The question was which of 9 crystals of three elements came to an effective electron mass of 0.66 mₑ, within 0.02 mₑ. Candidates were calculated one after the other with revTPSS in VASP 6.6.1. Structures used here came from an earlier relaxation with HSE06.

Values of band gap from earlier calculations, one per candidate:

<table>
<tr><th>candidate</th><th>structure</th><th>band gap (eV)</th></tr>
<tr><td>GaCuS2</td><td>R-3m</td><td>0.662</td></tr>
<tr><td>Sr2MgSb2</td><td>Cmc2_1</td><td>0.934</td></tr>
<tr><td>MgGeS3</td><td>R-3</td><td>1.115</td></tr>
<tr><td>ScCuS2</td><td>R-3m</td><td>1.274</td></tr>
<tr><td>Ag2SiSe3</td><td>Cmc2_1</td><td>0.742</td></tr>
<tr><td>Ga3Sb2As5</td><td>Imm2</td><td>0.597</td></tr>
<tr><td>YCuS2</td><td>R-3m</td><td>1.883</td></tr>
<tr><td>AlCuS2</td><td>R-3m</td><td>1.565</td></tr>
<tr><td>CuInS2</td><td>R-3m</td><td>1.131</td></tr>
</table>

Earlier results for crystals of three elements showed that those with a larger band gap mostly had a larger effective electron mass. This guided the choice of candidates. The search began with GaCuS2. Result: 0.31 mₑ. Below target, so the search went to ScCuS2, whose band gap of 1.274 eV is larger. Result: 0.68 mₑ. Its result lay within the tolerance, so this was the crystal looked for. The search ended after two runs.